HfPbO3 (P4mm): adjusting the strain along [001] under uniaxial stress to set the uniaxial stress

Runs with PET-OMat-S in UPET 0.3.1 were used to locate the strain along [001] under uniaxial stress at which the uniaxial stress of HfPbO3 (P4mm) equals −2.9 GPa to within 0.2 GPa. Runs are restricted to the following settings: -1.6, -0.8, +0.8 and +1.6 %.

A first calculation at −0.8 % returns −1.3 GPa. So far the value is too high. The next setting follows from the fact that more stretching needs more tensile stress, which points to −1.6 %. Its result is −3.0 GPa. This is close enough to −2.9 GPa, and the search ends after two runs.